Among 12 crystals that contain tungsten, we are looking for one with an effective electron mass of 0.917 mₑ, within 0.080 mₑ. We compute the effective electron mass for one crystal after another, using LDA in VASP. Each candidate's band gap is already known from earlier calculations, and the table collects them:

```
candidate         band gap (eV)
WMoSe2S2 (P-6m2)          0.784
ZrWO5 (Cc)                2.134
Ba3W2O9 (R-3c)            3.377
WSnO5 (Pmn2_1)            0.593
HfWO5 (Pmn2_1)            0.662
WTeO6 (P4mm)              0.725
Hf2WMoO10 (Pm)            0.990
WAs2O7 (P2_1/c)           2.600
MgCdW2O8 (P2)             3.087
Li4WO4 (I4/mmm)           0.361
Sr2MgWO6 (I4/m)           3.025
ZrHfW2O10 (P1)            2.079
```

To choose the next candidate, we lean on earlier results for crystals that contain tungsten, which show that those with a larger band gap mostly have a larger effective electron mass. We start with Ba3W2O9, and its effective electron mass comes out as 2.540 mₑ. Too high. WTeO6, whose band gap is 0.725 eV, is smaller in band gap and gives 0.296 mₑ. This is below the target. The next crystal is ZrHfW2O10, whose band gap of 2.079 eV is larger. It gives 1.230 mₑ. The result exceeds the target. The next choice, Hf2WMoO10, has a smaller band gap of 0.990 eV and gives 0.875 mₑ. This is the one, so we stop the search here.